## Finding a crystal with a wanted minimum direct gap among crystals of four elements

The question here is which of 12 crystals of four elements has a minimum direct gap of 3.9 eV, within 0.1 eV. We calculate the minimum direct gap one candidate at a time, with HSE06 in VASP. Structure relaxation was done in an earlier step, using LDA. The following table gives the mean atomic mass of each candidate, known before the search starts.

```
candidate,structure,mean atomic mass (u)
Cs2In2Br3F3,R3m,79
Ba2Si2SnO8,P4bm,44
Zr2HfTiO8,Pmm2,45
RbNaPb2Cl6,P4/mmm,74
Li2MoSnO6,R-3,32
ScGa2PO7,Cm,30
Ba2SrTi3O9,P4mm,43
Ga2In4As3P3,Cm,76
Zr2TiSiO8,Pmm2,32
CaTi2PbO6,I-42m,44
La2GaInO6,R-3,56
HfTiPb2O6,P4/mmm,74
```

For crystals of four elements, earlier calculations suggest that as mean atomic mass rises, minimum direct gap tends to fall. The choice of the next candidate follows this trend. Our first calculation is for Ga2In4As3P3, with a result of 1.3 eV. The result is below the target. Next is Ba2SrTi3O9, whose mean atomic mass is lower at 43 u, and it comes out at 3.5 eV. We need to go up, so we try Zr2TiSiO8, whose mean atomic mass of 32 u is lower. The calculation gives 3.9 eV. That matches 3.9 eV within the tolerance, so this crystal is the one, found after three runs.